# Finding a crystal with a chosen maximum gap near the Fermi level among point defects in crystals that contain silicon

Which of 13 point defects in crystals that contain silicon had a maximum gap near the Fermi level of 0.584 eV, within 0.080 eV? To find out, we calculated the maximum gap near the Fermi level of one candidate at a time, using PBE in CP2K.

The following table shows the distance to the site's neighbours for each candidate, taken from earlier calculations.

| candidate | crystal structure | defect | mean distance to neighbours (Å) |
|---|---|---|---|
| Al2Ga2SiO8 | C2/m | Ge-doped, cell of 26 atoms | 1.922 |
| ZrSiC2 | P6_3mc | Al-doped, cell of 32 atoms | 2.077 |
| SiGeN2O | P2_1 | 25% S | 2.339 |
| Cd4SiSnO8 | F-43m | 25% Al | 2.061 |
| Si5GeN8 | Pm | S-doped, cell of 28 atoms | 2.218 |
| ZnHgSiS4 | I-4 | Ge-doped, cell of 56 atoms | 2.248 |
| Si2Ge | Pm | 6.25% Ga | 2.431 |
| Si7Ge | P-43m | As-doped, cell of 32 atoms | 2.451 |
| Si | diamond | Sb-doped, cell of 32 atoms | 2.589 |
| SiGe | zinc blende | P-doped, cell of 32 atoms | 2.365 |
| SiGe2Sn | P3m1 | 5.56% P | 2.548 |
| Si3Ge3N8 | Pm | In-doped, cell of 28 atoms | 2.047 |
| Si4SnC5 | Cm | B-doped, cell of 30 atoms | 1.950 |

Our choice was guided by earlier results for point defects in crystals that contain silicon. In those, a larger distance to the site's neighbours had mostly come with a smaller maximum gap near the Fermi level. The first candidate was In-doped Si3Ge3N8, and its maximum gap near the Fermi level came out as 2.652 eV. Too high. We moved to a crystal with a larger distance to the site's neighbours and chose Sb-doped Si, at 2.589 Å. Its result was 0.558 eV. This was the crystal we had been looking for, so the search stopped here.